## Which biaxial strain in the (0001) plane gives CaLi4MgSi2 (R3m) the density of states near the Fermi level we want

Goal: find the biaxial strain in the (0001) plane at which the density of states near the Fermi level of CaLi4MgSi2 (R3m) is 0.204 states/eV per atom, give or take 0.005 states/eV per atom. The calculations are done with PBEsol in GPAW 26.7.0. The available settings are -2, -1, 0 and +1 %, and no others can be run.

We start at 0 % and get 0.164 states/eV per atom. That is too low, and from one run we cannot tell which way to go, so the second run is at -1 %. It gives 0.194 states/eV per atom. The last step went the right way but not far enough, so we go further, to -2 %. It gives 0.217 states/eV per atom. No setting hits the target here. -2 % and -1 % sit next to each other and their results bracket 0.204 states/eV per atom, yet both miss the tolerance. The nearest one is -1 %, at 0.194 states/eV per atom, and interpolating linearly between them puts the target at roughly -1.4 %.